One of 10 crystals of space group Immm is to be found whose shear modulus is 78.81 GPa, to within 2.00 GPa. SevenNet-l3i5 calculations in SevenNet treat one candidate at a time. Table: volume per atom for each candidate, from earlier calculations.

| candidate | volume per atom (Å³) |
|---|---|
| Zr2NbO6 | 11.20 |
| Hf2SiSnO8 | 11.46 |
| Nb2CrCN2 | 10.39 |
| HfGeSn2O8 | 11.97 |
| Ti2NbN3 | 10.07 |
| HfTa3O8 | 12.23 |
| WSi3O8 | 9.19 |
| Zr2GeSnO8 | 12.26 |
| Al6NiRh2Ru3 | 13.34 |
| Fe4Ni3 | 11.33 |

For crystals of space group Immm, a larger volume per atom has mostly gone with a lower shear modulus in earlier results, and the choice follows this.

The first candidate is Fe4Ni3. Its shear modulus comes out as 47.95 GPa. To raise the result, the next crystal has a smaller volume per atom: Ti2NbN3, 10.07 Å³, giving 120.36 GPa. Drawing a straight line through the last two results gives a volume per atom of about 10.79 Å³. The closest remaining crystal is Nb2CrCN2, at 10.39 Å³, with 84.81 GPa. The result is above the target. A larger volume per atom is needed, so Zr2NbO6 (11.20 Å³) comes next and gives 78.42 GPa. That is the crystal we were looking for, found after four runs.